Which of 15 films that contain bismuth had an ionisation energy of 3.428 eV, within 0.100 eV? To find out, we calculated the ionisation energy of one candidate at a time, using PBE in Quantum ESPRESSO 7.5. We began by looking up the mean nearest-neighbour distance of each candidate, which earlier calculations had already provided. These values are collected here.

| candidate | crystal structure | film | mean nearest-neighbour distance (Å) |
|---|---|---|---|
| MgSnBi2(11-20) | R3m | 9.7 Å | 2.89 |
| TaSi2BiO8(100) | I-4m2 | 6.9 Å | 1.73 |
| KBiO3(11-20) | R-3c | 6.0 Å | 2.19 |
| Sr2AgAuBi2(11-20) | P-6m2 | 4.9 Å | 2.92 |
| In2BiP(110) | – | 10 Å, P at the surface | 2.71 |
| Ba2InBi(110) | Amm2 | 7.2 Å | 3.36 |
| Ba3SrBi2(100) | Immm | 5.3 Å | 3.49 |
| GeBi2Te2S2(10-11) | R-3m | 10.6 Å | 2.71 |
| Bi2SeO2(101) | I4/mmm | 7.5 Å | 2.33 |
| SrBiBrO2(100) | Cmcm | 5.9 Å | 2.42 |
| LaBiS3(11-20) | P3m1 | 9.2 Å | 2.66 |
| BaHfBiSb(11-20) | R3m | 8.8 Å | 3.00 |
| ZnHgBiBr(11-20) | P3m1 | 7.0 Å | 2.69 |
| LaAl2BiO6(100) | I-42m | 5.4 Å | 1.92 |
| Na3Li3Bi2(11-20) | P-6m2 | 7.8 Å | 2.93 |

Among films that contain bismuth, a larger mean nearest-neighbour distance had mostly gone together with a lower ionisation energy in earlier results. This pattern helped us decide which candidate to try. As the first candidate we took TaSi2BiO8(100). The result was 6.665 eV. The last value was too high, so we looked for a larger mean nearest-neighbour distance. With 3.00 Å, BaHfBiSb(11-20) fit, and it gave 3.490 eV. The value lay within the tolerance, so this crystal was the one, and the search was complete after two runs.